Which of 16 crystals that contain zinc has a minimum direct gap of 2.400 eV, within 0.100 eV, is determined by calculating the minimum direct gap for one candidate at a time with revPBE in FLEUR. All structures had previously been relaxed using PBE. Known values of mean atomic mass for all candidates are given in the following table.

| candidate | mean atomic mass (u) |
|---|---|
| MgZnSe2 (P6_3mc) | 61.9 |
| Mg2ZnCdO4 (P3m1) | 36.3 |
| BaZnAsF (P4/nmm) | 74.2 |
| Mg6ZnCdO8 (P4/mmm) | 28.2 |
| Ba2ZnMoO6 (Fm-3m) | 53.2 |
| Y2ZnO4 (R3m) | 43.9 |
| ZnS (P6_3mc) | 48.7 |
| CaZnO2 (P-6m2) | 34.4 |
| Mg3ZnO4 (P4/mmm) | 25.3 |
| Mg3ZnO4 (Cmmm) | 25.3 |
| MgZn3O4 (Cm) | 35.6 |
| ZnCdTe2 (R3m) | 108.2 |
| MgZn3Se2S2 (P3m1) | 55.3 |
| Zn4S3O (P-43m) | 46.7 |
| ZnSnSeS (P3m1) | 73.8 |
| ZnIn2O4 (spinel) | 51.3 |

Among crystals that contain zinc, a higher mean atomic mass has mostly gone with a smaller minimum direct gap in earlier results. The choice of candidate is guided by this.

A value of 3.371 eV is calculated for the first candidate, Mg3ZnO4 (P4/mmm). As the last value lies above the target, ZnS, with a higher mean atomic mass of 48.7 u, follows. It yields 2.175 eV. A straight line through the last two results puts the target at a mean atomic mass of about 44.3 u. Of the remaining candidates, Y2ZnO4 comes nearest (43.9 u) and gives 2.424 eV. This is the crystal that was looked for. The search is concluded after three runs.